A search among crystals that contain carbon for a given Young's modulus

The question here is which of 10 crystals that contain carbon has a Young's modulus of 295 GPa, within 10 GPa. The Young's modulus is calculated one candidate at a time with PET-MAD-S 1.6 in UPET.

The following table lists the formation energy of each candidate, taken from earlier calculations.

| candidate | formation energy (eV/atom) |
|---|---|
| GeSn4C3 (Amm2) | 0.775 |
| Si4SnC5 (P3m1) | -0.006 |
| Zr3Hf3C5N (P31m) | -1.060 |
| Hf2NbCN2 (Imm2) | -1.498 |
| NbV2C3 (Immm) | -0.586 |
| Ge3Sn4C (P-43m) | 0.329 |
| Ta4VCN4 (Cm) | -1.197 |
| TiTaVWC2 (Pm) | -0.585 |
| HfSi4C5 (I-4) | -0.248 |
| TaNbVC3 (P-3m1) | -0.659 |

Earlier results for crystals that contain carbon show that those with a higher formation energy mostly have a lower Young's modulus. This guides the choice of the next candidate.

The first candidate is TaNbVC3, and its Young's modulus comes out as 386 GPa. To bring the value down, we go to a higher formation energy. The candidate HfSi4C5, at -0.248 eV/atom, gives 296 GPa. This is the crystal that was looked for, so the search ends here.